Biaxial strain in the (001) plane required for a target volume per atom in Mg3AsP (Pmm2)

At which biaxial strain in the (001) plane does the volume per atom of Mg3AsP (Pmm2) come to 23.4 Å³, within 0.1 Å³? Calculations with PBEsol in VASP answer this. Calculations can be run only at the following settings: 0, +1, +2 and +3 %.

The search begins at 0 %. The result is 22.7 Å³. The value so far is too low. Since stretching a crystal usually gives it more volume, the next run moves to +1 %, which gives 23.1 Å³. A linear estimate from the last two runs puts the target at about +1.7 %. We run the nearest available setting, +2 %, and get 23.4 Å³. The value falls within the tolerance of the target, which completes the search in three runs.